Finding a wanted longitudinal speed of sound among crystals of the Cu3Au type

We search 12 crystals of the Cu3Au type for a longitudinal speed of sound of 4.243 km/s, within 0.100 km/s. Each candidate is calculated in turn with PET-OMAD-S in UPET. Known values of the mean atomic mass for all candidates:

\begin{tabular}{lr}
\hline
candidate & mean atomic mass (u) \\
\hline
Mg3Sn & 47.91 \\
Li3As & 23.94 \\
YPt3 & 168.54 \\
ScPt3 & 157.55 \\
AuPd3 & 129.06 \\
ScAl3 & 31.48 \\
LiLa3 & 105.92 \\
Au3Pt & 196.50 \\
Pd3Pt & 128.59 \\
IrRu3 & 123.86 \\
Ni3Pb & 95.82 \\
TaRu3 & 121.04 \\
\hline
\end{tabular}

Earlier data on crystals of the Cu3Au type show a trend. A higher mean atomic mass mostly comes with a lower longitudinal speed of sound. First candidate: AuPd3. Result: 3.997 km/s. This is too low. A crystal with a lower mean atomic mass is next: TaRu3, with 121.04 u. It gives 5.690 km/s. The result exceeds the target. We move to Pd3Pt, with a higher mean atomic mass of 128.59 u, and get 4.442 km/s. The search stopped after three runs. According to the results and the search rule, the wanted mean atomic mass lies between 128.59 u and 129.06 u. No untried candidate has a mean atomic mass in this range. The closest result was 4.442 km/s, for Pd3Pt.